Among 12 crystals of space group Cm, I looked for one with a minimum optical phonon frequency of 128 cm⁻¹, within 3 cm⁻¹. I calculated the minimum optical phonon frequency with MACE-MPA-0 in MACE, one candidate at a time.

The table below lists the bulk modulus of each candidate, taken from earlier calculations.

| candidate | bulk modulus (GPa) |
|---|---|
| AlGa4InN6 | 155.13 |
| TiAlIn2SbAs3 | 39.39 |
| Ta3NbC5 | 224.90 |
| Y2HfTiO7 | 113.89 |
| In3Au2PdSn6 | 46.30 |
| Zr3W3C5 | 245.54 |
| Ta3Nb2N5 | 410.08 |
| Al3GaIn2N6 | 160.71 |
| Cd2MoSiO7 | 86.85 |
| TaCrWAsP2 | 184.33 |
| TiSn3Se2S6 | 36.68 |
| Cd2Hg3Te3Se2 | 35.76 |

Among crystals of space group Cm, the earlier calculations mostly pair a higher bulk modulus with a higher minimum optical phonon frequency. I applied this rule only to crystals of space group Cm when choosing the next candidate.

1. The first candidate was Cd2Hg3Te3Se2. Its minimum optical phonon frequency came out as 24 cm⁻¹.
2. To bring the value up, I turned to a crystal with a higher bulk modulus. That was Ta3Nb2N5, at 410.08 GPa, which gave 129 cm⁻¹.

Ta3Nb2N5 gives 129 cm⁻¹, close enough to 128 cm⁻¹. In total I needed two runs.